**Choosing among sheets that contain molybdenum by effective electron mass**

Which of 13 sheets that contain molybdenum has an effective electron mass of 0.44 mₑ, to within 0.01 mₑ? The effective electron mass is calculated for one candidate at a time, with PBE+D3(BJ) in GPAW. Earlier calculations give the minimum direct gap of each candidate, as listed in the table below.

```
candidate          form  minimum direct gap (eV)
Mo4Se5S3   single layer                    1.597
W2MoSe2S4  single layer                    1.734
Mo2SeS3    single layer                    1.689
WMoO4      single layer                    1.726
Mo2TeSe2S  single layer                    1.386
WMoS4      single layer                    1.780
MoTe4Br    single layer                    1.050
WMo2Se3S3  single layer                    1.647
WMoSe4         3 layers                    1.209
W3MoS8     single layer                    1.821
WMo2Se4S2  single layer                    1.609
Mo2Se3S    single layer                    1.556
MoS2       single layer                    1.766
```

In earlier results for sheets that contain molybdenum, crystals with a larger minimum direct gap have usually had a smaller effective electron mass. The search makes use of this trend.

We start with Mo2Se3S. Its effective electron mass is calculated to be 0.63 mₑ. Since the value is too high, we try W3MoS8, whose minimum direct gap is larger at 1.821 eV. The result is 0.42 mₑ. A linear estimate from the last two results suggests a minimum direct gap of about 1.796 eV. Among those left, WMoS4 is nearest, with 1.780 eV. Its result is 0.44 mₑ. This is the crystal we were looking for, so the search stops here.